Tuning the strain normal to the plane of Te6H2C7 (P-1) by biaxial strain in the (100) plane

Target: a strain normal to the plane of -0.474 % for Te6H2C7 (P-1), within 0.060 %. Parameter: biaxial strain in the (100) plane. Method: HSE06+D3 in VASP 6.6.1. Permitted settings for the runs: -1, -0.5, +0.5 and +1 %.

The search starts at +0.5 %, with a result of -0.270 %. Given that the present value is too high and that a crystal that is stretched in a plane usually gets thinner across it, the appropriate next setting is +1 %. It gives -0.512 %. This is within the tolerance, and the search ends. Interpolated between the calculated settings, the point at which the value equals -0.474 % lies at about +0.921 %.